## Searching crystals of four elements for a target formation energy

The question here is which of 9 crystals of four elements has a formation energy of −0.377 eV/atom, within 0.030 eV/atom. We calculate the formation energy for one candidate at a time, using LDA in VASP.

The table below gives the mean nearest-neighbour distance for each candidate, taken from earlier calculations.

\begin{tabular}{lrr}
\hline
candidate & structure & mean nearest-neighbour distance (Å) \\
\hline
Sc2AlIn2N5 & R3m & 2.20 \\
Mg2PbAsBr3 & P4/mmm & 2.83 \\
HfV2WS8 & P2/m & 2.33 \\
NaTi2BiO6 & P4mm & 1.95 \\
TaAlCoIr & P4mm & 2.53 \\
Al4Ni2CuAg & P4/mmm & 2.52 \\
CaMgCo4S8 & F-43m & 2.27 \\
ScZrInCo2 & Cmmm & 2.54 \\
Sc8Al4CuAg3 & Pm-3m & 2.86 \\
\hline
\end{tabular}

Earlier results suggest a useful rule for crystals of four elements: those with a larger mean nearest-neighbour distance mostly have a higher formation energy. The search followed this rule.

For Mg2PbAsBr3, the first candidate, the calculated formation energy is −1.019 eV/atom. To bring the value up, we take Sc8Al4CuAg3, which has a larger mean nearest-neighbour distance (2.86 Å). This gives −0.370 eV/atom. Since this crystal meets the target, we stop here.